Which of 10 crystals of space group P31m that contain carbon has a band gap of 2.46 eV, within 0.10 eV? The band gap is calculated for one candidate at a time with PBE in VASP 6.6.1. Earlier calculations give the following volumes per atom for the candidates.

| candidate | volume per atom (Å³) |
|---|---|
| Hf2TaSi9C12 | 11.7 |
| Li4Se6CO | 18.7 |
| Si5PbC6 | 11.6 |
| Nb5SiC6 | 12.7 |
| Si6GeC5 | 11.9 |
| Si5SnC6 | 11.3 |
| HfSn5C6 | 16.4 |
| Si5GeC6 | 10.8 |
| HfTa2Si9C12 | 11.6 |
| Zr3HfNb2C3N3 | 11.9 |

Candidates are selected according to a trend among crystals of space group P31m that contain carbon: earlier results show that a larger volume per atom mostly goes with a smaller band gap.

The first calculation, of Zr3HfNb2C3N3, yields 0.00 eV.

To raise the result, Si5GeC6, with a smaller volume per atom of 10.8 Å³, is calculated next: 2.38 eV.

This crystal meets the criterion, and the search concludes after two runs.